The search covers 8 crystals that contain hafnium. For each candidate, SIESTA 5.4.2 calculates the formation energy with LDA. The target is -0.50 eV/atom, with a tolerance of 0.10 eV/atom. The following table lists the mean nearest-neighbour distance of each candidate. These values come from earlier calculations.

| candidate | structure | mean nearest-neighbour distance (Å) |
|---|---|---|
| Hf2TiRuN4 | Pmmm | 2.16 |
| HfSn3Se8 | P-3m1 | 2.68 |
| HfSnSe2S2 | Pm | 2.57 |
| Hf3TiN4 | R-3m | 2.19 |
| HfSnO4 | Cmmm | 2.06 |
| HfNbO4 | P-4m2 | 2.05 |
| Hf3WO8 | P2/m | 2.03 |
| BaSrHf2O6 | Imm2 | 2.16 |

The choice of candidates is guided by earlier results for crystals that contain hafnium. In these, the formation energy is mostly higher when the mean nearest-neighbour distance is larger.

1. The search starts with HfSnO4. The result is -2.94 eV/atom.
2. Since the value is too low, the next crystal needs a larger mean nearest-neighbour distance. HfSnSe2S2 has a mean nearest-neighbour distance of 2.57 Å. Its calculated value is -0.97 eV/atom.
3. The target is higher than this result. The next choice is HfSn3Se8, whose mean nearest-neighbour distance is larger, at 2.68 Å. It gives -0.57 eV/atom.

This crystal meets the tolerance. The search among candidates is complete.